# Finding the biaxial strain in the (010) plane that gives Ga2SiO5 (Pnma) a target volume per atom

The aim of this search is to find the biaxial strain in the (010) plane at which the volume per atom of Ga2SiO5 (Pnma) reaches 11.42 Å³, within 0.02 Å³. Each run is a PBE calculation in VASP. Only the settings -3, -2, -1 and 0 % can be computed.

Starting at 0 %, the calculation returns 11.75 Å³. The current result is too high. Since stretching a crystal usually gives it more volume, the next setting is chosen on the side that corrects this, which is −1 %. It gives 11.58 Å³. A straight line through the last two runs reaches the target at about −1.9 %. The nearest available setting is −2 %, which gives 11.42 Å³. This result is within the tolerance, so the search ends here.